Which of these 14 crystals that contain lead has a band gap of 2.6 eV? We accept anything within 0.1 eV and check candidates one by one with r2SCAN calculations in GPAW.

From earlier calculations, we already know the formation energy of each candidate:

```
candidate,structure,formation energy (eV/atom)
BaSrPb2O6,Pmma,-1.91
Ti2SnPb3O9,Cm,-2.20
Cd2PbTe2Se,Imm2,-0.49
Ba2SnPbS4,P2_1,-1.54
Hf2SiPbO8,Pm,-2.70
KScPb2Se6,Amm2,-0.79
Lu2Pd2Pb,P4/mbm,-0.89
FeGePb,P4_2/mcm,0.31
Ag2PbPBr,Cmmm,0.02
Pb2TeSe,P4/mmm,-0.55
HfPbO3,Imma,-2.75
BeCdPb2As4,I-42m,-0.10
SiGePbO6,P2,-1.68
Pb4Te2SeS,Pmm2,-0.56
```

Earlier results give a useful rule for crystals that contain lead: where the formation energy is higher, the band gap is mostly smaller. We let this guide the choice. We begin with Cd2PbTe2Se. The calculation gives 1.3 eV. This is below the target. The next crystal is Ba2SnPbS4, whose formation energy of -1.54 eV/atom is lower. It gives 1.9 eV. With the value below the target, Ti2SnPb3O9 is tried next for its lower formation energy of -2.20 eV/atom. The result is 2.7 eV. This is the crystal we were looking for, so the search ends here.